For HfN (rock salt), we search for the share of N replaced by C that gives a mean nearest-neighbour distance of 2.2940 Å within 0.0030 Å. The runs use PET-OMat-S in UPET 0.3.1. Calculations are available only at 0, 25, 50, 75 and 100 %.

The first run, at 0 %, gives 2.2669 Å.

The search began at an end of the available settings. That result falls short of the target. The next candidate is 25 %, on the only side left. It yields 2.2818 Å.

A linear estimate from the last two runs gives about 45 %. We run at 50 %, the closest setting, and obtain 2.2944 Å.

This is within the tolerance of the target, so the search stops.